Finding the thickness of a film with (11-20) faces at which AlWCN (P3m1) reaches a target density of states near the Fermi level

To answer at which thickness of a film with (11-20) faces the density of states near the Fermi level of AlWCN (P3m1) reaches 0.336 states/eV per atom within 0.004 states/eV per atom, runs with PBE in CP2K are carried out. Only the settings 4.7, 6.2, 7.8 and 9.4 Å were available for the runs.

At 9.4 Å, the first run yields 0.290 states/eV per atom.

Because the opening run already used the outermost setting and came out too low, the search could move in one direction only. The next run used 6.2 Å, with the result 0.337 states/eV per atom.

Reaching 0.337 states/eV per atom at 6.2 Å, the run meets the target of 0.336 states/eV per atom. The search took two runs.